Among 12 crystals that contain selenium, we are looking for one whose longitudinal speed of sound is 3.364 km/s, to within 0.070 km/s. Each candidate is calculated in turn with PBEsol in the unnamed code. Here is the mean atomic mass of each candidate, known before the search begins.

| candidate | structure | mean atomic mass (u) |
|---|---|---|
| Zn2Hg2SeS3 | P3m1 | 88.39 |
| AlPSe2S2 | C2 | 46.67 |
| MgCd4Te3Se2 | R3m | 101.47 |
| MgPbSeS | P4/mmm | 85.63 |
| AlWSe4 | C2/m | 87.78 |
| Ge6Te2Se3S | Cm | 80.00 |
| Mg4CdSe2S3 | R3m | 46.38 |
| Cd2SeS | Cm | 83.96 |
| Mg6Se5S | P-62m | 47.73 |
| Ta4SeS3N4 | I4mm | 79.58 |
| Ga2AgAsSe2 | I-4m2 | 80.03 |
| Ga4Cu2P2Se3S | C2 | 61.41 |

Earlier results for crystals that contain selenium show that those with a higher mean atomic mass mostly have a lower longitudinal speed of sound. We use this to guide the choice among the candidates. The search opens with Ta4SeS3N4, whose calculated longitudinal speed of sound is 5.490 km/s. The result is above the target. We therefore move to a higher mean atomic mass and try MgCd4Te3Se2 (101.47 u), which gives 3.408 km/s. This is the crystal that meets the target, found after two runs.